Calculations with PBE in VASP 6.6.1 are used to determine the biaxial strain in the (010) plane at which Ga3In2AsP4 (Imm2) reaches a band gap of 0.38 eV, allowing a deviation of 0.02 eV. Calculations are available only at -1.6, -0.8, 0, +0.8 and +1.6 %, so the answer can be given only in terms of these settings.

A first calculation at 0 % gives a value of 0.64 eV. The value lies above the target, but one run alone cannot show which way to go, and a second run at -1.6 % therefore follows. It gives 0.73 eV. The change took the result further from the target, so the next calculation is made on the other side, at +0.8 %, and returns 0.51 eV. A linear estimate from the two latest runs gives about +2.22 % for the target, and the nearest available setting, +1.6 %, produces 0.37 eV. No further calculation is required, as this result already lies within the tolerance.

All of the calculations mentioned in this section are gathered in the following table, which preserves the order in which they were made.

\begin{tabular}{lr}
\hline
strain (\%) & band gap (eV) \\
\hline
0 & 0.64 \\
-1.6 & 0.73 \\
0.8 & 0.51 \\
1.6 & 0.37 \\
\hline
\end{tabular}